For Ti3Sn (P6_3/mmc) I look for the pressure that brings the mean nearest-neighbour distance to 2.802 Å, give or take 0.004 Å, using PET-OMAD-S in UPET. I can only run the calculations at 0, 3, 6, 9 and 12 GPa.

I start at 0 GPa, which gives 2.882 Å. Pressure usually brings the atoms closer together. With the current value too high, that points me to 3 GPa, and the run there gives 2.856 Å. Drawing a straight line through the last two results, I expect the target near 9.2 GPa. I run the closest setting, 9 GPa, and get 2.820 Å. A straight line through the last two runs reaches the target at about 12.0 GPa. The nearest available setting is 12 GPa, which gives 2.800 Å. This is close enough to 2.802 Å, and the search ends.